# Finding the biaxial strain in the (0001) plane that gives NaAgBrCl (R3m) a target volume per atom

For NaAgBrCl (R3m), the volume per atom should come to 25.02 Å³, within 0.03 Å³. Calculations with PBE in GPAW determine the biaxial strain in the (0001) plane needed. Calculations are available only at the following settings: 0, +1, +2 and +3 %.

At 0 %, the result is 24.40 Å³. The value so far is too low. Since stretching a crystal usually gives it more volume, the next run moves to +1 %, which gives 24.61 Å³.

Drawing a straight line through the last two results puts the target near +3.0 %. At the nearest setting, +3 %, the result is 25.01 Å³. Here the result meets the tolerance, and the search ends.

All runs from this section are collected in the following table in the order they were carried out.

| strain (%) | volume per atom (Å³) |
|---|---|
| 0 | 24.40 |
| 1 | 24.61 |
| 3 | 25.01 |